Among 11 crystals of space group P4_2/mnm, we search for one with a band gap of 6.6 eV within 0.2 eV. Candidates are computed one by one using HSE06 in VASP 6.6.1. The structures used here come from relaxations with r2SCAN. The mean atomic mass of each candidate is already known and listed below.

```
candidate  mean atomic mass (u)
Ta2CoO6                    57.4
NiF2                       32.2
CdSe                       95.7
Ta2ZnO6                    58.1
AlSb                       74.4
Ga3Os                      99.8
Nb2WO6                     51.7
AlAs                       51.0
Li2TiF6                    19.5
BiO2                       80.3
SiC                        20.0
```

For crystals of space group P4_2/mnm, earlier results show that a higher mean atomic mass mostly goes with a smaller band gap. This trend guides the choice of the next candidate.

Starting with Ta2CoO6 yields 3.8 eV. Since the value is too low, SiC is tried next, having a lower mean atomic mass of 20.0 u. It yields 3.0 eV. With SiC, the rule of thumb based on mean atomic mass fails, and the result moves away from the target. The search continues. A lower mean atomic mass is needed, and Li2TiF6 (19.5 u) is calculated next, returning 6.7 eV. The result matches the target of 6.6 eV, so this crystal is the one sought.